The task is to find which of 12 crystals that contain yttrium has a volume per atom of 25.053 Å³, within 0.500 Å³. The volume per atom is calculated for one candidate at a time with LAK in VASP.

The following table gives the known mean atomic mass of each candidate.

| candidate | mean atomic mass (u) |
|---|---|
| Y6Al2O (Fm-3m) | 67 |
| YAl2Ga2InN6 (C2) | 40 |
| Y2Sc2GaN5 (I4/mmm) | 41 |
| YInN2 (P4/mmm) | 58 |
| YSc2AlO6 (R3) | 30 |
| YScIn2N4 (Cm) | 52 |
| YGaN2 (P4/mmm) | 47 |
| YAl2 (cubic Laves) | 48 |
| YScO3 (P6_3/mmc) | 36 |
| LuYAl2O6 (R32) | 41 |
| YScAl2O6 (P-3m1) | 28 |
| Y2AsPS8 (I-4m2) | 45 |

In earlier results for crystals that contain yttrium, the volume per atom has mostly been larger where the mean atomic mass is higher, so the mean atomic mass serves as a guide for picking candidates.

1. The search begins with YGaN2, whose volume per atom is 12.933 Å³.
2. Too low, so we choose a higher mean atomic mass. The next candidate is Y6Al2O (67 u), which gives 25.130 Å³.

This crystal therefore meets the target of 25.053 Å³, and the search is complete after two runs.